Our question is simple to state: what biaxial strain in the (001) plane brings the mean nearest-neighbour distance of Ga2SbP (P-4m2) to 2.490 Å, to within 0.002 Å? Calculations with PBEsol in VASP 6.6.1 will tell us. Runs are available at 0, +1, +2 and +3 % and at no other settings.

Our starting point is 0 %, which gives 2.458 Å. The result is too low, and stretching a crystal usually moves its atoms apart. Following that, we choose +1 % for the next run and obtain 2.469 Å. From a linear estimate through the last two runs we get about +2.9 %, so we run at the nearest available setting, +3 %. It gives 2.489 Å. That is within the tolerance, and no further runs are needed.

The table below lists every run described above, in the order in which it was made.

| strain (%) | mean nearest-neighbour distance (Å) |
|---|---|
| 0 | 2.458 |
| 1 | 2.469 |
| 3 | 2.489 |